Which pressure brings the minimum direct gap of KYS2 (R-3m) to its target value

The question for this part of the work was at what pressure the minimum direct gap of KYS2 (R-3m) comes to 2.845 eV, within 0.006 eV. We answered it with PBEsol calculations in Elk. Before these calculations, the crystal structures had been relaxed with PBE. Our runs are restricted to 0, 1, 2 and 3 GPa, which means any answer must come from among these points.

The first run, at 0 GPa, gave 2.935 eV. Since the first result was too high and had come from a setting at the edge of the range, every remaining candidate lay on a single side of it. The search moved to 1 GPa, and this run gave 2.891 eV. A linear estimate from the latest two points places the target at roughly 2.0 GPa, and the run at the nearest setting, 2 GPa, returned 2.848 eV. The result matches the target of 2.845 eV within the tolerance, and with three runs made the search was finished.